At which shear strain between [100] and [010] does the band gap of Si11Ge (C2) reach 0.70 eV, within 0.01 eV? We answer this with r2SCAN calculations in VASP. Only the settings 0, +0.75, +1.5 and +2.25 % are available, so the search is limited to these values.

Run one is at +0.75 %. It gives 0.74 eV.

Since the value is too high and one run cannot tell the direction, we also run at +1.5 %. The result is 0.70 eV. The value lies within the tolerance of the target, so no further runs are needed.